## Search for a chosen surface energy among films that contain tungsten

A surface energy of 2.751 J/m², within 0.100 J/m², is sought among 9 films that contain tungsten. Candidates are calculated one after another with PBEsol in Quantum ESPRESSO. Earlier calculations give the mean nearest-neighbour distance of each candidate. The table below lists them.

```
candidate,crystal structure,film,mean nearest-neighbour distance (Å)
WO3(100),P4/ncc,5.3 Å,1.7575
W2Mo(10-10),CdI2 type,7.7 Å,2.5748
NbW(100),Cmmm,6.4 Å,2.6435
Ta3WN4(100),Imm2,5.8 Å,2.0880
TaW(010),Cmme,9.2 Å,2.7217
WMoN2(11-20),P3m1,7.3 Å,1.9757
TiW2(11-20),CdI2 type,11.1 Å,2.6485
HfWO4(010),Cmmm,6.9 Å,1.9728
WN(11-20),wurtzite,8.7 Å,1.9869
```

Earlier results for films that contain tungsten suggest a rule. A larger mean nearest-neighbour distance mostly comes with a higher surface energy. Candidates were chosen with this in mind.

The first candidate is WMoN2(11-20). Its surface energy is 1.595 J/m². This lies below the target. A larger mean nearest-neighbour distance is needed. W2Mo(10-10) has 2.5748 Å and gives 3.810 J/m². The result is too high. The next crystal, Ta3WN4(100), has a smaller mean nearest-neighbour distance of 2.0880 Å. It yields 3.028 J/m². This exceeds the target. WN(11-20) is chosen next, since its mean nearest-neighbour distance of 1.9869 Å is smaller. The result is 1.700 J/m². Of the values computed in four runs, the one for Ta3WN4(100) (3.028 J/m²) came closest. By those results and the search rule, the wanted crystal should have a mean nearest-neighbour distance between 1.9869 Å and 2.0880 Å. No untried candidate falls there, so the search ends without a result.